The aim is to find the biaxial strain in the (010) plane at which the density of ZrHf4N5 (R-3m) reaches 12.170 g/cm³, within 0.020 g/cm³. Calculations with AM05 in SIESTA 5.4.2 are used to answer this. The choice is limited to 0, +1, +2 and +3 %, because runs were possible only at these settings.

Starting at +2 % gives a value of 12.320 g/cm³. Up to this point the value was too high. It is known that stretching a crystal usually lowers its density, so the search moved to +3 % and obtained 12.158 g/cm³. The result lies close enough to 12.170 g/cm³ to count as a match, and the search stopped here. Exactly 12.170 g/cm³ would lie at about +2.93 %, based on interpolation between the runs.